The task is to find the pressure that gives H2C6S2I2O (P-1) a maximum zone-centre phonon frequency without LO shift of 3245.3 cm⁻¹. The result may differ from the target by 4.0 cm⁻¹. Each run uses PET-MAD-S 1.6+D3(BJ) in UPET. We can run calculations at the following settings only: 0, 1.5, 3 and 4.5 GPa.

We begin with a run at 3 GPa. This gives 3223.9 cm⁻¹. This is too low. With one run, the right direction is unknown. The second run uses 1.5 GPa. Its result is 3201.4 cm⁻¹. A straight line through the two latest runs suggests about 4.4 GPa. The run is made at 4.5 GPa, the closest available setting. It gives 3242.8 cm⁻¹. This is within the tolerance of the target. The search stops here.